We searched for the share of P replaced by As at which the mean nearest-neighbour distance of BP (zinc blende) equals 1.985 Å to within 0.004 Å. All runs used PBEsol as implemented in VASP. The accessible settings are restricted to 0, 25, 50, 75 and 100 %.

A first calculation at 100 % yielded 2.069 Å.
The search began at an extreme setting. That run gave a value above the target. All remaining candidates therefore lie on one side. The next run, at 75 %, gives 2.013 Å.
Since the last step moved toward the target without reaching it, we went on to 50 %. This gave 1.995 Å.
A straight line through the last two runs reaches the target at about 36 %. The nearest available setting is 25 %, which gave 1.977 Å.
The search ends without a suitable setting. The neighbouring settings 25 % and 50 % bracket the target of 1.985 Å. Both results lie outside the tolerance. The nearer result is 1.977 Å, obtained at 25 %. Linear interpolation places the target at about 36 %.